The target is a strain normal to the plane of 0.8 % for TaCo3Ru3W (P4mm), within 0.2 %, and the variable to adjust is the biaxial strain in the (001) plane. Each run was a calculation with r2SCAN in GPAW. The calculations were limited to the settings -1.5, -0.75, +0.75 and +1.5 %. Any answer therefore refers to one of these values rather than to a point in between.

The first run, at +1.5 %, gives -1.6 %.
It is known that a crystal that is stretched in a plane usually gets thinner across it. As the result up to this point was too low, this pointed towards -0.75 %, which gave 0.8 %.
As this falls within the tolerance, no further runs were needed.